The question here: at what biaxial strain in the (010) plane does the band gap of Cu2SiS3 (Cmc2_1) reach 2.76 eV, within 0.01 eV? We answer it with HISS calculations in the unnamed plane-wave code. The crystal structures had been relaxed beforehand, using r2SCAN. Only the settings 0, +0.75, +1.5 and +2.25 % can actually be computed here.

At 0 %, the first result is 2.86 eV. We started at the edge of the range and landed too high. From here the search can only go one way, so we try +0.75 %. This gives 2.83 eV. From a linear estimate, the target should lie near +2.50 %. The closest setting available is +2.25 %, giving 2.76 eV. That meets the target, so we stop after three runs.